Using SIESTA with WC, we searched for the biaxial strain in the (010) plane that brought the density of CdAuP3 (C2/m) to 6.886 g/cm³, within a tolerance of 0.010 g/cm³. Only the settings -3, -2, -1 and 0 % were available for the calculations.

A first calculation was performed at 0 % and yielded 6.720 g/cm³. The next step followed from the fact that stretching a crystal usually lowers its density. Given that the value so far was too low, -2 % was evaluated and produced 6.890 g/cm³.

The result was accordingly accepted as matching the target of 6.886 g/cm³, and the search was stopped. Interpolated between the runs, the value of 6.886 g/cm³ corresponded to a setting of about -1.95 %.